This brief seeks the thickness of a film with (111) faces that brings the mean nearest-neighbour distance of Nb (bcc) to 2.60 Å within 0.01 Å, using LDA in Quantum ESPRESSO. The choice of setting is confined to 4.7, 5.6, 6.6 and 7.5 Å.

First run: 2.55 Å at 4.7 Å. An extreme setting was tried first and gave too low a value. The remaining options all lie on one side, so 5.6 Å comes next: 2.60 Å. This is within the tolerance, so the search ends.